Adjustment of share of Ge replaced by Sn to obtain a given mean nearest-neighbour distance in Ge (diamond)

The aim is to find the share of Ge replaced by Sn for which Ge (diamond) has a mean nearest-neighbour distance of 2.578 Å, to within 0.020 Å. Calculations with PBE, carried out in VASP, serve this purpose. For this purpose, computations are limited to the values 0, 25, 50, 87.5 and 100 %.

A first calculation is carried out at 50 % and returns 2.691 Å.

This value is too high, and a single run does not indicate in which direction to proceed. A second run is therefore made at 25 %, giving 2.566 Å.

This agrees with the target within the tolerance, so no further calculation is required.

The exact target of 2.578 Å would, according to interpolation between the runs, be attained at about 27.4 %.